Using GPAW with PBEsol, we search for the share of K replaced by Na at which the mean nearest-neighbour distance of CsK3 (P4/mmm) equals 4.147 Å within 0.040 Å. Calculations are possible at 0, 33.3, 66.7 and 100 %, but not at any setting in between.

The first run, at 100 %, gives 3.814 Å. At the extreme setting the value is too low. With no setting further out to try, the search has to continue on the opposite side, and 33.3 % is the next candidate. Its result is 4.325 Å.

A linear estimate from the last two runs puts the target at about 57 %. The nearest setting we can use is 66.7 %, giving 4.148 Å. With 4.148 Å at 66.7 %, the target is met, after three runs in all.